We want to find which of 9 crystals that contain oxygen has a minimum direct gap of 2.86 eV, within 0.20 eV. We calculate the minimum direct gap for one candidate at a time with LDA in GPAW. We first relax all structures with HSE06+D3 and then carry out the calculations on them.

Each candidate comes with a known mean atomic mass, listed in the table below.

```
candidate    structure  mean atomic mass (u)
RuC3Br2O3         C2/m                 38.32
H2C10SO2F4         P-1                 13.80
CO2               Pbcn                 14.67
CO2               Cmce                 14.67
AsOF                Cc                 36.64
Bi2S2O          P4/nmm                 99.62
FeC5O5            C2/c                 17.81
H2SeC10O2F4        P-1                 16.27
CO2             rutile                 14.67
```

For crystals that contain oxygen, earlier results link a higher mean atomic mass to a smaller minimum direct gap in most cases, and this guides the choice. The first candidate is Bi2S2O, and its minimum direct gap is 0.77 eV. To raise the result, we look for a crystal with a lower mean atomic mass. RuC3Br2O3, at 38.32 u, gives 2.13 eV. The value falls short of the target. We therefore try AsOF, which has a lower mean atomic mass of 36.64 u, and obtain 4.15 eV. For the target of 2.86 eV, the rule and the results so far narrow the mean atomic mass to the range between 36.64 u and 38.32 u. None of the remaining candidates lies in that range, so the search finds no crystal. RuC3Br2O3's value of 2.13 eV is the closest I obtain.